We ask which of 9 crystals that contain zinc has a maximum zone-centre phonon frequency without LO shift of 399.28 cm⁻¹, within 20.00 cm⁻¹. The maximum zone-centre phonon frequency without LO shift is calculated with r2SCAN in the unnamed code, one candidate at a time.

Earlier calculations give the bulk modulus of each candidate, as listed in the following table.

```
candidate	structure	bulk modulus (GPa)
ZnHg4S5	I-4m2	62.1
ZnHg2Te3	Imm2	42.8
ZnBe3Te2S2	R3m	70.0
Mg2ZnHg3O6	C2/m	110.8
K2ZnCdP2	P-6m2	36.6
MgZr4ZnO10	Amm2	157.5
CaZnO2	P-6m2	114.7
TiZnCu2S4	I-42m	84.3
ZnAl2Se4	I-4	44.8
```

Within crystals that contain zinc, earlier results link a higher bulk modulus to a higher maximum zone-centre phonon frequency without LO shift in most cases, which offers a guide for the search.

For Mg2ZnHg3O6, the first candidate, the calculated maximum zone-centre phonon frequency without LO shift is 674.07 cm⁻¹. Since the value is too high, we move to a crystal with a lower bulk modulus, namely ZnAl2Se4 at 44.8 GPa. Its result is 377.50 cm⁻¹. This is too low, so a crystal with a higher bulk modulus is chosen next: ZnHg4S5, with a bulk modulus of 62.1 GPa. It gives 282.66 cm⁻¹. Against the guiding tendency, ZnHg4S5 ends up further from the target, a reminder that the bulk modulus is not all that counts. We carry on. Being below the target, this result leads us to TiZnCu2S4, which has a higher bulk modulus of 84.3 GPa. The calculation returns 411.03 cm⁻¹. Since this result falls within the tolerance, this is the crystal that was sought, found after four runs.